Target formation energy among crystals of four elements

I look among 9 crystals of four elements for one with a formation energy of −0.857 eV/atom within 0.030 eV/atom, calculating each candidate in turn with PBE in the unnamed code.

The mean nearest-neighbour distance of each candidate is known from earlier calculations and is listed below.

| candidate | structure | mean nearest-neighbour distance (Å) |
|---|---|---|
| Ba2CoMoO6 | Fm-3m | 2.148 |
| Ga3InSb2As2 | Fmm2 | 2.586 |
| ZnCdCo2O4 | Cm | 2.002 |
| Na3LiFe4S8 | P1 | 2.330 |
| Na3LiFe4Se8 | P1 | 2.464 |
| In2Au4Pd3Sb3 | P3m1 | 2.743 |
| Y2Sc6CN | Fm-3m | 2.514 |
| ZnCdSiS4 | Imma | 2.379 |
| AlGaBAs3 | P3m1 | 2.285 |

Earlier results for crystals of four elements show that those with a larger mean nearest-neighbour distance mostly have a higher formation energy. I used this to choose among the candidates. The first candidate is AlGaBAs3, with a formation energy of −0.093 eV/atom. The result is too high. I move to a smaller mean nearest-neighbour distance and try ZnCdCo2O4 (2.002 Å), which gives −0.867 eV/atom. This is the crystal I was looking for.